## Picking a crystal from crystals of space group Amm2 by its maximum zone-centre phonon frequency without LO shift

Which of these 11 crystals of space group Amm2 has a maximum zone-centre phonon frequency without LO shift of 295.9 cm⁻¹, within 50.0 cm⁻¹? I calculated the maximum zone-centre phonon frequency without LO shift with PET-MAD-S 1.6 in UPET, one candidate at a time. The candidates, with their known mean atomic mass:

```
candidate      mean atomic mass (u)
Nb3V2CN4                         45
W2MoSiC2                         86
TiVSi4                           35
Ba3Mg2Ta3Sb10                   123
MgZnH3F                          19
Mo2Si3Ge                         58
HfPN3                            50
MgCdH3F                          26
Ca4Bi2PN                         78
MgHgH3F                          41
Ge7Sn                            78
```

In earlier results for crystals of space group Amm2, the maximum zone-centre phonon frequency without LO shift is mostly lower when the mean atomic mass is higher. This trend guides the choice.

I began with HfPN3 and got 1093.8 cm⁻¹. Since the result is above the target, I picked W2MoSiC2, with a higher mean atomic mass of 86 u. Its result is 605.9 cm⁻¹. To bring the value down I chose Ba3Mg2Ta3Sb10, with a higher mean atomic mass (123 u). It gives 257.7 cm⁻¹. That is close enough to 295.9 cm⁻¹, so the search ends with this crystal.